Picking one of the films that contain phosphorus by its electron affinity

We search 10 films that contain phosphorus for an electron affinity of 4.915 eV, allowing 0.060 eV either way. One candidate at a time, the electron affinity is calculated with WC in SIESTA 5.4.2. Before these calculations, all structures were relaxed with PBE. Here are the values of band gap for the candidates, known from earlier calculations.

```json
[
  {"candidate": "In2SbP(11-20)", "crystal structure": "P3m1", "film": "4.4 Å", "band gap (eV)": 1.67},
  {"candidate": "Ga2AsP(11-20)", "crystal structure": "R3m", "film": "8.0 Å", "band gap (eV)": 1.17},
  {"candidate": "In5As2P3(100)", "crystal structure": "I-4m2", "film": "6.4 Å", "band gap (eV)": 0.53},
  {"candidate": "VPO4(100)", "crystal structure": "I-4", "film": "7.9 Å", "band gap (eV)": 0.37},
  {"candidate": "GaAlP2(11-20)", "crystal structure": "R3m", "film": "9.7 Å", "band gap (eV)": 0.95},
  {"candidate": "In6Sb3AsP2(10-10)", "crystal structure": "P31m", "film": "6.7 Å", "band gap (eV)": 0.76},
  {"candidate": "AlP(110)", "crystal structure": "zinc blende", "film": "13.6 Å", "band gap (eV)": 0.96},
  {"candidate": "Al2Ga2AsP3(010)", "crystal structure": "Cm", "film": "9.8 Å", "band gap (eV)": 1.51},
  {"candidate": "Bi4PClO4(010)", "crystal structure": "C2/m", "film": "7.8 Å", "band gap (eV)": 1.00},
  {"candidate": "GaBP2(11-20)", "crystal structure": "P3m1", "film": "8.8 Å", "band gap (eV)": 0.64}
]
```

Among films that contain phosphorus, a larger band gap usually goes with a smaller electron affinity, according to earlier results. This helps us decide which candidate to try next.

Our first calculation is for Bi4PClO4(010), with a result of 3.479 eV. Too low. The next candidate should have a smaller band gap, so we pick VPO4(100), with 0.37 eV, and get 6.297 eV. Joining the last two results with a straight line points to a band gap of about 0.68 eV. Among the remaining crystals, GaBP2(11-20) is closest with 0.64 eV. It yields 4.303 eV. A straight line through the last two results puts the target at a band gap of about 0.56 eV. Of the candidates left, In5As2P3(100) comes nearest (0.53 eV), and it gives 4.423 eV. So the search ends without a match. Going by the results so far and the rule that guided the search, the crystal we want should have a band gap between 0.37 eV and 0.53 eV, but none of the untried candidates falls in that range. The closest result was that of In5As2P3(100), at 4.423 eV.